# Locating a chosen static permittivity among crystals with the zinc-blende structure

The task is to find, among 14 crystals with the zinc-blende structure, one whose static permittivity is 8.68 within 0.20. Candidates are calculated one by one with LDA, using VASP. As a starting point, the minimum direct gap of each candidate is taken from earlier calculations and shown in the table.

| candidate | minimum direct gap (eV) |
|---|---|
| BSb | 2.8 |
| BeTe | 3.6 |
| BeSe | 4.4 |
| ZnS | 2.1 |
| LiF | 7.9 |
| AlAs | 2.0 |
| BP | 3.4 |
| BaS | 3.2 |
| AlN | 4.4 |
| MgTe | 2.4 |
| MgO | 3.7 |
| GaN | 1.9 |
| AlSb | 1.5 |
| AlP | 3.2 |

For crystals with the zinc-blende structure, earlier results link a larger minimum direct gap to a lower static permittivity in most cases. The choice of the next candidate follows this rule. Calculated first, AlN has a static permittivity of 8.28. Being too low, the value points to a smaller minimum direct gap. Accordingly, MgO (3.7 eV) is calculated next, giving 5.65. With MgO, the result departs from the target rather than approaching it. This shows that the minimum direct gap is not all that matters, and the search continues. Since the value falls short of the target, the search moves to GaN, whose minimum direct gap of 1.9 eV is smaller. Its result is 10.01. The linear estimate from the last two results is a minimum direct gap of about 2.4 eV. Closest to this among those left is MgTe at 2.4 eV, giving 7.82. According to a straight line through the two most recent results, the target corresponds to a minimum direct gap of about 2.2 eV. Of the crystals not yet calculated, ZnS, with 2.1 eV, lies nearest, and it gives 8.75. The crystal sought is therefore this one, found within the tolerance of the target after five runs.